## Screening of crystals that contain rhenium by mean nearest-neighbour distance

Among 10 crystals that contain rhenium, the aim is to find one whose mean nearest-neighbour distance equals 2.149 Å to within 0.030 Å. Candidates are calculated one after another with r2SCAN in VASP.

The mean atomic mass of each candidate is already known and is listed below.

```
candidate	mean atomic mass (u)
OsRe2B2 (P4/mbm)	116.9
ReC2 (P6_3/mmc)	70.1
Re2MoO9 (P4/mmm)	51.0
ReMoO6 (P4/mbm)	47.3
Ta3Re7 (P3m1)	184.6
FeRe2B2 (P4/mbm)	90.0
CsReO4 (I4_1/amd)	63.9
GaAuRe2 (P4/mmm)	159.8
ReMoTe2S2 (Imm2)	100.2
GaIrRe6 (P4/nmm)	172.4
```

Among crystals that contain rhenium, a higher mean atomic mass mostly goes with a larger mean nearest-neighbour distance, according to earlier results. The search makes use of this. For ReMoO6, the first candidate, the calculation gives 1.880 Å. Because the result is too low, ReMoTe2S2 is calculated next. Its mean atomic mass of 100.2 u is higher, and it yields 2.493 Å. The last two results, joined by a straight line, point to a mean atomic mass of about 70.5 u. ReC2, with 70.1 u, is the closest remaining candidate and gives 2.120 Å. With this result the search for a crystal matching 2.149 Å is complete.